Search over biaxial strain in the (010) plane for the volume per atom of MoB (Cmcm)

The question was at which biaxial strain in the (010) plane the volume per atom of MoB (Cmcm) reached 10.38 Å³, within 0.01 Å³. It was answered with OFR2 calculations in VASP. Runs were available for -0.5, 0, +0.5 and +1 %, and only for these.

At 0 %, the starting point, the result was 10.26 Å³.

The result up to this point was too low, and stretching a crystal usually gives it more volume. The search accordingly moved to +1 %, where the value was 10.38 Å³.

The search ended here, since the result was within the tolerance.